In this exercise we look for the strain along [0001] under uniaxial stress at which ZrMoC2 (R-3m) has a mean nearest-neighbour distance of 2.229 Å, within 0.001 Å. The calculations are done with optB88-vdW in CP2K 2026.2. We are restricted to the settings -3.6, -2.4, -1.2 and 0 %, and no other runs can be performed.

We begin at 0 % and obtain 2.240 Å. At this stage the value is too high. It is known that stretching a crystal usually moves its atoms apart, and so the setting -2.4 % should bring the value closer to the target. The run gives 2.232 Å. Drawing a straight line through the last two results, we expect the target near -3.3 %. We therefore run at -3.6 %, the closest setting available, and obtain 2.229 Å. This is within the tolerance of the target, so the search ends here.